**Tuning the volume per atom of KCl (CsCl type) through the strain along [111] under uniaxial stress**

Our aim is to find the strain along [111] under uniaxial stress at which KCl (CsCl type) has a volume per atom of 25.886 Å³, within 0.020 Å³. To this end we carry out a series of PET-MAD-S 1.6+D3(BJ) calculations in UPET. We should keep in mind that runs are possible only at -2, -1, 0, +1 and +2 %.

Our first run is made at 0 % and returns 25.971 Å³. To correct a value that is too high, we use the fact that stretching a crystal usually gives it more volume. It points to -2 % as the next setting, for which we find 25.792 Å³. If we draw a straight line through the last two results, it meets the target at roughly -0.9 %. We therefore run at -1 %, the closest setting available, and obtain 25.878 Å³. Since this is within the tolerance of the target, the search ends at this point.